# Searching among crystals that contain tantalum for a chosen Debye temperature

Our question is which of 9 crystals that contain tantalum has a Debye temperature of 269.7 K, allowing a tolerance of 10.0 K. We calculate the Debye temperature with PET-OMAD-S in UPET 0.3.1, one candidate after another. For each candidate we also know the mean nearest-neighbour distance from previous calculations. These values are collected in the following table.

| candidate | mean nearest-neighbour distance (Å) |
|---|---|
| TaN (rock salt) | 2.187 |
| TaW (Fd-3m) | 2.779 |
| Ta6AlSiC4 (P-6m2) | 2.278 |
| TiTaAl6 (Cmmm) | 2.696 |
| ZrTaV4 (Cm) | 2.626 |
| TiTa2MoSi4 (Pmm2) | 2.599 |
| TaNbP2 (Pmm2) | 2.515 |
| HfTaWC3 (P3m1) | 2.211 |
| Ta3MoN4 (P-6m2) | 2.202 |

Earlier results for crystals that contain tantalum show that those with a larger mean nearest-neighbour distance mostly have a lower Debye temperature, and we can use this to guide our choice.

For ZrTaV4, the first candidate, the result is 219.9 K. That falls short of the target, so we move to a smaller mean nearest-neighbour distance and calculate TaNbP2 (2.515 Å). The result is 455.9 K. A linear estimate from the last two results gives a mean nearest-neighbour distance of about 2.603 Å. The closest remaining candidate is TiTa2MoSi4, at 2.599 Å. The result is 341.1 K. At this point the search has come to an end without a match. Judging from the results so far and the rule that guided the search, the crystal we are looking for should have a mean nearest-neighbour distance between 2.599 Å and 2.626 Å. However, none of the candidates we have not yet tried falls in that range, so there is nothing left to test. The closest result we obtained was that of ZrTaV4, at 219.9 K, after three runs in total.